# Biaxial strain in the (001) plane and the strain normal to the plane of Ti4CoNi3Si4 (Pm)

We seek the biaxial strain in the (001) plane at which Ti4CoNi3Si4 (Pm) has a strain normal to the plane of -0.6 %, within 0.2 %. The answer comes from PBE calculations in VASP 6.6.1. The calculations can be done at -2, -1, +1 and +2 % only.

First, a run at -1 %. It gives 0.8 %.
The current result is too high. Because a crystal that is stretched in a plane usually gets thinner across it, the search turned to +2 %, which gave -1.4 %.
Drawing a straight line through the last two results gives about +0.9 %. The run at +1 %, the nearest setting, yields -0.7 %.
The result lies within the tolerance. No further runs are needed.